The task is to find, among 9 films with (11-20) faces, a crystal whose ionisation energy is 6.6 eV within 0.1 eV. Each candidate is calculated in turn with r2SCAN, using the unnamed plane-wave code.

Table: band gap for each candidate, taken from earlier calculations.

\begin{tabular}{lrrr}
\hline
candidate & crystal structure & film & band gap (eV) \\
\hline
GaAlAs2(11-20) & P3m1 & 4.0 Å & 2.217 \\
Y2ScGaN4(11-20) & R3m & 6.6 Å & 1.584 \\
GaInF6(11-20) & R-3 & 10.3 Å & 4.193 \\
Li2NbBiO6(11-20) & R-3 & 5.2 Å & 1.702 \\
K4ZnP2(11-20) & R-3m & 11.2 Å & 0.904 \\
GaInSbAs(11-20) & R3m & 4.4 Å & 1.632 \\
ZnSe(11-20) & wurtzite & 4.0 Å & 3.245 \\
Ga5As3P2(11-20) & R3m & 5.9 Å & 0.585 \\
MgCdSe2(11-20) & R3m & 6.5 Å & 2.488 \\
\hline
\end{tabular}

Guide for the search: in earlier results for films with (11-20) faces, a larger band gap mostly came with a higher ionisation energy.

Starting with GaAlAs2(11-20), the ionisation energy comes out as 5.9 eV.

The result is too low. With a larger band gap of 2.488 eV, MgCdSe2(11-20) is next and gives 6.1 eV.

A straight line through the last two results puts the target at a band gap of about 3.166 eV. Of the remaining candidates, ZnSe(11-20) comes nearest, at 3.245 eV, and gives 6.3 eV.

Below the target: the next choice is GaInF6(11-20), with a larger band gap of 4.193 eV, giving 10.1 eV.

Outcome of the search: no crystal found. The guiding rule, applied to the data collected, narrows the band gap of the wanted crystal to the range from 3.245 eV to 4.193 eV. No candidate left untried has a band gap inside it. Closest so far: ZnSe(11-20), at 6.3 eV.